Lattice parameter a of AlGa3In4N8 (Pm) as a function of share of In replaced by Y, and where it meets the target

We want to know at which share of In replaced by Y the lattice parameter a of AlGa3In4N8 (Pm) comes to 5.95 Å, give or take 0.02 Å. The calculations were done with PET-MAD-S 1.6+D3(BJ) in UPET 0.3.1. I should say that runs are possible at 0, 25, 50, 75 and 100 % and at nothing in between.

I started at 100 %, which gave 6.45 Å. Next comes 75 %, with a result of 5.94 Å. The reason for this choice is that the first run, at an end of the available settings, gave a value that was too high, which leaves only one side open. That meets the target within the tolerance, so there was no need to go further. In all, the search used two runs. An interpolation between the runs suggests that exactly 5.95 Å would be reached near 75.5 %.